Among 11 crystals that contain oxygen, we look for an effective electron mass of 0.27 mₑ, allowing a tolerance of 0.01 mₑ. The effective electron mass is computed with PBEsol in FLEUR, one candidate at a time. The calculations start from structures that had been relaxed with PBE.

For each candidate, the minimum direct gap from earlier calculations is given in the table below.

| candidate | minimum direct gap (eV) |
|---|---|
| MgPbO3 (R3c) | 0.9 |
| Mg2Zn3O5 (R3m) | 1.2 |
| Sr2MgWO6 (I4/m) | 3.0 |
| Na2ZnO2 (Ibam) | 1.4 |
| TiSnPb2O6 (Fm-3m) | 2.5 |
| AlAuO2 (R-3m) | 1.9 |
| Si3SnO8 (Immm) | 3.2 |
| ScInO3 (R-3c) | 1.8 |
| RbLuO2 (R-3m) | 3.2 |
| GeSnO3 (Amm2) | 2.1 |
| KLaTi2O6 (Fm-3m) | 1.7 |

The choice of the next candidate follows a tendency seen in earlier results for crystals that contain oxygen, where a larger minimum direct gap mostly goes with a larger effective electron mass.

1. For Si3SnO8, the first candidate, the effective electron mass comes out as 0.33 mₑ.
2. With the result above the target, we continue with TiSnPb2O6, whose minimum direct gap is smaller at 2.5 eV. It gives 0.29 mₑ.
3. A straight line through the last two results puts the target at a minimum direct gap of about 2.2 eV. Of the crystals left, GeSnO3 comes nearest, with 2.1 eV, and gives 0.35 mₑ.
4. Contrary to the rule of thumb, GeSnO3 takes the result further from the target. The minimum direct gap evidently does not decide alone, and we continue. Since the result is too high, the next candidate should have a smaller minimum direct gap. We choose ScInO3, with 1.8 eV, and obtain 0.33 mₑ.
5. The last two results define a straight line that reaches the target at a minimum direct gap of about 0.9 eV. The nearest candidate still available is MgPbO3, with 0.9 eV, and its result is 0.27 mₑ.

No further crystals need to be examined, since this one meets the target within the tolerance.